Among 11 crystals that contain nitrogen, we looked for a band gap of 0.551 eV to within 0.100 eV, calculating one candidate at a time with LDA in CP2K. Before these calculations, all structures had already been relaxed with r2SCAN. For each candidate, the mean atomic mass was known beforehand:

```
candidate         mean atomic mass (u)
Sc5GaN6 (P-6m2)                     32
InAlN2 (Pna2_1)                     42
Al5BN6 (P3m1)                       19
YSc4InN6 (Cm)                       39
GaAl3N4 (Cm)                        26
Zr3TiN4 (I4/mmm)                    47
Y3Sc2BN6 (P2/m)                     38
Ga5B2N7 (R3m)                       33
YAl3N4 (Pmmm)                       28
ScAlIn4N6 (Pm)                      51
Al3B4N7 (R3m)                       16
```

The choice followed earlier results for crystals that contain nitrogen, in which a higher mean atomic mass was mostly accompanied by a smaller band gap. A first calculation for Zr3TiN4 gave 0.000 eV. The value was below the target. We moved to a lower mean atomic mass and took YSc4InN6 (39 u), which gave 0.468 eV. So this was the crystal in question, found after two runs.